# Screening of crystals of space group P31m for a chosen elastic constant C33

Which of 12 crystals of space group P31m has an elastic constant C33 of 122.8 GPa, within 10.0 GPa? To answer this, the elastic constant C33 was calculated for one candidate at a time with GFN1-xTB in tblite 0.8.0.

Each candidate's mean nearest-neighbour distance has been obtained in earlier calculations. The values are summarised in the following table.

| candidate | mean nearest-neighbour distance (Å) |
|---|---|
| B6As5N | 1.8523 |
| Si5Sn | 2.4248 |
| TaSi5C6 | 1.9470 |
| Si5PbC6 | 1.9509 |
| AlGa2In3P6 | 2.4352 |
| Si5SnC6 | 1.9307 |
| ZrSi5C6 | 1.9469 |
| Al5GaP6 | 2.4037 |
| Ga5SbAs6 | 2.4941 |
| Si2GeSn | 2.4593 |
| In6As3P2N | 2.4468 |
| Al6As3P2N | 2.2230 |

Earlier results for crystals of space group P31m show that those with a larger mean nearest-neighbour distance mostly have a lower elastic constant C33. This trend guided the choice of candidates.

First in line is In6As3P2N, yielding 107.8 GPa. Below target. Next is Si5Sn, chosen for its smaller mean nearest-neighbour distance (2.4248 Å), with the result 164.4 GPa. The value lies above the target. The search therefore moves to AlGa2In3P6, whose mean nearest-neighbour distance of 2.4352 Å is larger, and obtains 145.2 GPa. Based on the results so far and the rule guiding the search, the sought crystal should have a mean nearest-neighbour distance between 2.4352 Å and 2.4468 Å. None of the untried candidates falls in this interval, so the search ended without a match after three runs. The closest result was that of In6As3P2N, at 107.8 GPa.